The question here is at which share of S replaced by Se the lattice parameter a of GaAg2BS4 (I-4) reaches 5.6156 Å, within 0.0100 Å. I answered it with HSE06 calculations in the unnamed code. Only a fixed set of settings could be run, namely 0, 25, 75 and 100 %.

At 25 %, the first calculation yielded 5.6901 Å. Too high a value and no indication of direction led to a second run, at 100 %, which yielded 5.8845 Å. The last step went the wrong way, so I moved to 0 %, on the other side, which gave 5.6162 Å. The result meets the target of 5.6156 Å within the tolerance, which ended the search after three runs.